The biaxial strain in the (010) plane at which Cd4TeSe2S (Pm) reaches a given mean nearest-neighbour distance

The question here is what biaxial strain in the (010) plane brings the mean nearest-neighbour distance of Cd4TeSe2S (Pm) to 2.621 Å, within 0.001 Å. Runs with PBEsol in the unnamed code are used to find it. Within this data set, results can only be looked up at 0, +0.75, +1.5 and +2.25 %.

The first run, at 0 %, gives 2.600 Å. Because stretching a crystal usually moves its atoms apart, a value that is too low tells us which side to search next. The next setting is +1.5 %, with a result of 2.614 Å. Following a straight line through the two most recent runs, the target would be met at roughly +2.25 %. At +2.25 %, the nearest setting, the result is 2.621 Å. That lies close enough to the target of 2.621 Å, so no further runs are needed.